Among crystals of space group Amm2: a crystal with a target mean nearest-neighbour distance

Here, 12 crystals of space group Amm2 are candidates. One of them should have a mean nearest-neighbour distance of 1.9812 Å, within 0.0200 Å. The candidates are calculated one by one with LDA, using VASP 6.6.1.

For each candidate, the mean atomic mass is known in advance. The values are as follows.

<table>
<tr><th>candidate</th><th>mean atomic mass (u)</th></tr>
<tr><td>Hf3VO8</td><td>60</td></tr>
<tr><td>BaCaHf2O6</td><td>63</td></tr>
<tr><td>CaSnO3</td><td>41</td></tr>
<tr><td>Mg2HfPbO6</td><td>53</td></tr>
<tr><td>TiAlNi</td><td>45</td></tr>
<tr><td>BaCaTi2O6</td><td>37</td></tr>
<tr><td>BaCaZr2O6</td><td>46</td></tr>
<tr><td>VWO5</td><td>45</td></tr>
<tr><td>Sr3ZrHfTiO9</td><td>48</td></tr>
<tr><td>ZrHfCo4Si3Ge</td><td>66</td></tr>
<tr><td>In4AsP3</td><td>78</td></tr>
<tr><td>BaLaAuSi3</td><td>93</td></tr>
</table>

Among crystals of space group Amm2, a higher mean atomic mass has mostly been found together with a larger mean nearest-neighbour distance. The choice of candidates is guided by this.

The first candidate is VWO5. Its mean nearest-neighbour distance comes out as 1.8540 Å. The result is too low. A higher mean atomic mass is therefore sought. Mg2HfPbO6 is chosen (53 u), and it gives 1.9616 Å. The crystal sought has therefore been found.